The question is at which biaxial strain in the (001) plane the density of TiNiSi (Pnma) reaches 5.66 g/cm³, within 0.01 g/cm³. Calculations with CHGNet 0.3.0 in the chgnet package answer it. We can run calculations at the following settings only: -1.5, 0, +1.5 and +3 %.

The search starts at +1.5 %. The result is 5.58 g/cm³. The current value is too low. From physics, stretching a crystal usually lowers its density. The search therefore moves to −1.5 %. This run gives 5.66 g/cm³. This value is close enough to 5.66 g/cm³. The search ends after two runs.